This section describes how I searched for the share of Te replaced by Se at which the volume per atom of MgTe (zinc blende) equals 33.27 Å³ within 0.40 Å³, with calculations at the PBEsol level in VASP. Only 0, 25, 50, 75 and 100 % can be used as settings.

I started at 75 %, which gives 27.83 Å³. The first result lies below the target. To find out which way to go, I made a second run at 100 % and obtained 26.15 Å³. That moved the result away from the target, so the next run was on the other side, at 50 %. It yields 29.58 Å³. That moved the result toward the target without reaching it, so the next run was further along, at 0 %. It yields 33.39 Å³. This is within the tolerance of the target, so I stopped the search here.